### Finding a target density among crystals of three elements

Among 15 crystals of three elements, we want one whose density is 11.947 g/cm³, within 0.400 g/cm³. The density is calculated for each candidate in turn, with PBEsol in VASP. For reference, the known values of mean atomic mass are:

```
candidate          mean atomic mass (u)
Co2NiAg (Pmm2)                     71.1
Y2GeO5 (C2/c)                      41.3
K2LiF6 (P-62m)                     22.1
Hf4ZnAu (C2/m)                    162.7
Al4GaN5 (Imm2)                     24.8
Ca3CdO4 (Cmmm)                     37.1
AlGa2As3 (Cc)                      65.2
AlAgTe2 (Amm2)                     97.5
GaCu2Au (Heusler)                  98.4
Al2CuAg (P4mm)                     56.3
MgSiN2 (P3m1)                      20.1
Fe2Ni3Pt3 (P-4m2)                 109.1
ScGa3N4 (Pm-3m)                    38.8
In7AsP6 (R3m)                      76.0
CdPbO3 (R-3)                       73.5
```

Earlier results for crystals of three elements show that a higher mean atomic mass mostly goes with a higher density. We use that to guide the choice.

1. We start with Fe2Ni3Pt3. Its density is 14.408 g/cm³.
2. Since the value is too high, we try In7AsP6, which has a lower mean atomic mass of 76.0 u. Result: 4.896 g/cm³.
3. The straight line through the two most recent results hits the target at about 100.5 u in mean atomic mass. Nearest remaining is GaCu2Au, at 98.4 u, giving 11.928 g/cm³.

So this is the one, and the search ends here.